**Picking one of the crystals of space group P-3m1 to match a volume per atom**

Question: which of 8 crystals of space group P-3m1 has a volume per atom of 30.958 Å³, within 0.600 Å³? Volume per atom was calculated one candidate at a time with PET-OMAD-S in UPET.

Known beforehand for each candidate is its mean atomic mass:

```
candidate   mean atomic mass (u)
La2S3                         75
Sc3AuRh2                      90
Zr2MoN3                       53
Ba3CaRu2O9                    53
GeSn2                        103
SrGa2H2                       46
Ti3WN4                        48
Nb4V2C3                       57
```

The choice is guided by earlier results for crystals of space group P-3m1, where a higher mean atomic mass mostly came with a larger volume per atom.

I started with La2S3. Result: 26.088 Å³. Too low. Moving to a higher mean atomic mass, I ran Sc3AuRh2 (mean atomic mass 90 u) and got 17.033 Å³. Sc3AuRh2 goes the wrong way relative to the trend. Mean atomic mass alone does not decide the outcome. Since the value is too low, a higher mean atomic mass is needed. GeSn2, with 103 u, gives 30.640 Å³. This crystal meets the target within the tolerance. Total: three runs.